For TiH2 (I4/mmm), the pressure was sought at which the change in volume per atom equals -3.6 %, within 0.2 %. The answer was obtained from r2SCAN+rVV10 calculations in VASP 6.6.1. Runs can only be carried out at the following settings: 3, 6, 9 and 12 GPa.

A first run was made at 12 GPa and gave -6.8 %. Since the first run already used an extreme setting and its value came out too low, the search could only continue in one direction. The next run was made at 9 GPa, which gave -5.3 %. A straight line through the last two runs reaches the target at about 5.6 GPa. The nearest available setting, 6 GPa, was run next and gave -3.7 %. This lies within the tolerance, and the search was stopped after three runs.